At which pressure does the density of CuAuO2 (R-3m) reach 10.396 g/cm³, within 0.030 g/cm³? This is answered with PET-OMat-S calculations in UPET 0.3.1. Runs are available only at 0, 2, 4, 6 and 8 GPa.

The search begins at 8 GPa, with a result of 10.525 g/cm³. Pressure raises the density. With the value too high, the next run uses 6 GPa and gives 10.395 g/cm³. This is within tolerance. The search ends.